This search looks for the biaxial strain in the (0001) plane that gives TiPS3 (R-3) a volume per atom of 17.67 Å³, within 0.04 Å³. Each run is a calculation with PBE+D3(BJ) in VASP. Runs were possible at a fixed set of values, namely -2, -1, 0, +1 and +2 %.

A first run at 0 % returns 18.09 Å³. The value stands too high at this point. Because stretching a crystal usually gives it more volume, the right move is clear. The search goes to −1 %. There it finds 17.89 Å³.

A linear estimate from the last two runs puts the target near −2.1 %. We run at −2 %, the nearest setting. The result is 17.68 Å³. This result is close enough to the target of 17.67 Å³. The search is over after three runs.